At which share of As replaced by S does the lattice parameter a of Ga2InAs2P (P3m1) come to 4.037 Å, within 0.003 Å? This is determined below with SevenNet-0+D3(BJ) in SevenNet. The settings considered here are restricted to 0, 5.56, 12.5 and 25 %.

Starting at 25 %, the calculation gives 4.016 Å. The first calculation used the setting at one end of the range and gave a value below the target. The search was accordingly restricted to the remaining side, where 12.5 % yielded 4.031 Å. A linear estimate from the last two runs places the target near 7.5 %. The closest setting available is 5.56 %, and it yields 4.045 Å. Between the neighbouring settings 5.56 % and 12.5 %, the computed values pass the target of 4.037 Å, but neither is within the tolerance. The smallest deviation is found for 12.5 %, at 4.031 Å. Interpolating linearly between the two gives an estimate of about 9.5 % for the target.